### Screening of films that contain scandium for a chosen surface energy

Among 16 films that contain scandium, one with a surface energy of 1.42 J/m², within 0.08 J/m², was sought by calculating candidates in sequence with UPET 0.3.1 and PET-MAD-S 1.6.

Earlier calculations provide the following values of the mean nearest-neighbour distance for the candidates.

| candidate | crystal structure | film | mean nearest-neighbour distance (Å) |
|---|---|---|---|
| ScInCu2(110) | Heusler | 8.9 Å | 2.72 |
| YScN2(010) | C2/m | 14.9 Å | 2.22 |
| Y2ScInN4(11-20) | R3m | 5.0 Å | 2.17 |
| ScInN2(001) | I4_1/amd | 9.1 Å | 2.22 |
| YScInN3(010) | Imm2 | 9.5 Å | 2.27 |
| Sc5AlN6(100) | C2/m | 6.6 Å | 2.14 |
| Sc3AlInN5(110) | I4mm | 4.5 Å | 2.09 |
| YScAlN3(11-20) | P3m1 | 9.6 Å | 2.05 |
| NaY2ScS4(010) | C2/m | 5.8 Å | 2.64 |
| YSc2N3(010) | Immm | 4.7 Å | 2.16 |
| ScSb(001) | rock salt | 5.9 Å | 2.92 |
| Sc2InNi2(100) | P4/mbm | 10.6 Å | 2.59 |
| ScTaB2(110) | Pmn2_1 | 8.4 Å | 2.07 |
| ScAlN2(10-10) | R-3m | 4.4 Å | 1.93 |
| Sc3Al2N5(010) | Immm | 6.6 Å | 2.10 |
| ScGaN2(11-20) | P3m1 | 10.1 Å | 1.95 |

In earlier results for films that contain scandium, those with a larger mean nearest-neighbour distance mostly had a lower surface energy. I relied on this when choosing the next candidate.

A first calculation for ScTaB2(110) gave 3.00 J/m². To bring the value down, I chose ScInCu2(110), whose mean nearest-neighbour distance is larger at 2.72 Å. Its result was 1.38 J/m². This crystal is the one that was sought, and the search ended after two runs.